The question here is at which biaxial strain in the (0001) plane the in-plane stress of MnSnO3 (R-3) reaches 4.535 GPa, within 0.800 GPa. I answered it with PBE calculations in VASP 6.6.1. The calculations can only be done at -3, -1.5, +1.5 and +3 %.

At -1.5 %, the first run gives -4.362 GPa. So far the result is too low. Since more stretching needs more tensile stress, the next setting should be +1.5 %. The run with +1.5 % gives 4.134 GPa. The result matches 4.535 GPa within the tolerance. So the search stops after two runs.